The question is which share of Br replaced by I brings the density of CsCdBr3 (cubic perovskite) to 5.049 g/cm³, within 0.010 g/cm³. Calculations with PBEsol in VASP answer it. Runs are possible only at 0, 33.3, 66.7, 83.3 and 100 %.

First setting: 100 %. Result: 5.074 g/cm³.

The first setting lay at the edge of the range. The resulting value was too high. The search could only continue in one direction. It continued with 66.7 %. The value there is 5.026 g/cm³.

The linear estimate from the last two runs is about 83 %. The closest setting on offer is 83.3 %. The result is 5.050 g/cm³.

This is within the tolerance. The search ends.